**Tuning the mean nearest-neighbour distance of NiCu3Pt2 (Cm) through the biaxial strain in the (001) plane**

We searched for the biaxial strain in the (001) plane that gave NiCu3Pt2 (Cm) a mean nearest-neighbour distance of 2.50 Å, within 0.01 Å. The calculations used PBEsol in CP2K. The answer had to come from runs at -3, -2, -1 and 0 %. Those were the only settings allowed.

The first run was at 0 %. It gave 2.55 Å. So far the result was too high. It is known that stretching a crystal usually moves its atoms apart. That pointed to -1 % as the next setting. The run gave 2.52 Å. We drew a straight line through the last two results. It hit the target near -1.7 %. We ran the closest setting, -2 %, and got 2.50 Å. This was within the tolerance. The search stopped.